The pressure is varied until the minimum direct gap of Sr2ZrPbO6 (Fm-3m) lies within 0.030 eV of 5.036 eV. The minimum direct gap is obtained with HSE06@PBE in GPAW. The structures were not relaxed with the method used here but with r2SCAN. Only the settings 0, 2.5, 5 and 7.5 GPa are available for calculation.

Starting at 0 GPa, the result is 4.473 eV. A value that is too low at the end of the range leaves only one direction open. This was the case for the first run. The next run used 2.5 GPa. The calculation gave 4.668 eV. Drawing a straight line through the last two runs gives about 7.2 GPa. At 7.5 GPa, the nearest available setting, the result is 5.029 eV. This is within the tolerance. The search is complete.